Selecting from crystals of space group P3m1 that contain molybdenum by volume per atom

Among 14 crystals of space group P3m1 that contain molybdenum, the search looks for a volume per atom of 12.56 Å³, within 0.10 Å³. Each candidate receives its own calculation with PET-OMat-S in UPET.

Each candidate comes with a known mean atomic mass, given below.

| candidate | mean atomic mass (u) |
|---|---|
| TiCrMoN3 | 40 |
| CoNiMo | 71 |
| NbCr2MoN4 | 44 |
| TaW3Mo2N6 | 84 |
| MoSiN2 | 38 |
| VCrMo4N6 | 48 |
| MoC | 54 |
| Ta3Ga2Mo3C4 | 85 |
| TiVMoN3 | 39 |
| Co2RuMo3Si3 | 66 |
| HfMo2CN2 | 68 |
| NiCuMo | 73 |
| Zr2WMo3N6 | 62 |
| ZrCrMo4N6 | 51 |

The search relies on a trend from earlier results for crystals of space group P3m1 that contain molybdenum: where the mean atomic mass is higher, the volume per atom is mostly larger as well.

NbCr2MoN4 comes first and gives 9.45 Å³. Since the value lies below the target, the search picks NiCuMo, whose mean atomic mass of 73 u is higher. It gives 13.04 Å³. The last two results, joined by a straight line, point to a mean atomic mass of about 69 u. HfMo2CN2 (68 u) lies nearest and gives 10.83 Å³. A linear estimate from the last two results places the target near a mean atomic mass of 72 u. The closest candidate left is CoNiMo, at 71 u, which yields 12.59 Å³. CoNiMo meets the target with 12.59 Å³, after four runs.